Determination of the shear strain between [0001] and [11-20] at which LiTaO3 (R3c) attains a specified mean nearest-neighbour distance

For LiTaO3 (R3c), runs with HSE06 in VASP were used to locate the shear strain between [0001] and [11-20] that gives a mean nearest-neighbour distance of 1.935 Å ± 0.001 Å. The search is restricted to the computed settings, namely 0, +1.12, +2.25 and +3.38 %.

The run at 0 %, the first of the series, gives 1.938 Å.

A value that is too high at the outermost setting leaves only one direction open. This was the outcome of the first run, and the search continued with +2.25 %, which gave 1.932 Å.

From the last two points, a linear estimate puts the target at roughly +1.1 %. The nearest setting is +1.12 %, where the result is 1.935 Å.

As the result falls within the tolerance, the search is complete.